## Search over biaxial strain in the (10-10) plane for a set minimum direct gap of WO3 (P6/mmm)

The question is which biaxial strain in the (10-10) plane brings the minimum direct gap of WO3 (P6/mmm) to 1.47 eV, within 0.01 eV. Calculations with PBE in CP2K 2026.2 answer it. All crystal structures come from an earlier relaxation with PBEsol. The available settings are -3, -2, -1 and 0 %. No others can be run.

At -1 %, the first result is 1.45 eV. The result lies below the target. With one point, the trend is unknown. The next run, at 0 %, gives 1.47 eV. The result lies within the tolerance. No further runs are needed.